Goal: a mean nearest-neighbour distance of 2.9891 Å (tolerance 0.0020 Å) for LiSbTe2 (R-3m), by adjusting the biaxial strain in the (0001) plane. Method: PET-OMAD-S in UPET 0.3.1. My runs are restricted to a fixed set of settings, namely -3, -2, -1 and 0 %.

Starting point: -1 %, result 2.9729 Å. The last value was too low. Because stretching a crystal usually moves its atoms apart, I chose 0 % for the next run, and it gave 2.9893 Å.

With 2.9893 Å at 0 %, the target of 2.9891 Å is met after two runs. Interpolating between the runs, exactly 2.9891 Å would be reached at about -0.01 %.